**Finding the biaxial strain in the (111) plane that gives CdTe (zinc blende) a chosen volume per atom**

Here the volume per atom of CdTe (zinc blende) should come out at 35.372 Å³, within 0.070 Å³. The unknown is the biaxial strain in the (111) plane. We search for it with bond-order runs in LAMMPS 22 Jul 2025. We can only run the calculations at 0, +1, +2 and +3 %.

A first calculation at 0 % gives 34.089 Å³. So far the value is too low. Since stretching a crystal usually gives it more volume, the search moves to +1 %. The result is 34.516 Å³. From the last two runs, a linear estimate gives roughly +3.0 %. The closest setting we can use is +3 %. There the value is 35.392 Å³. The result falls within the tolerance. No further runs are needed.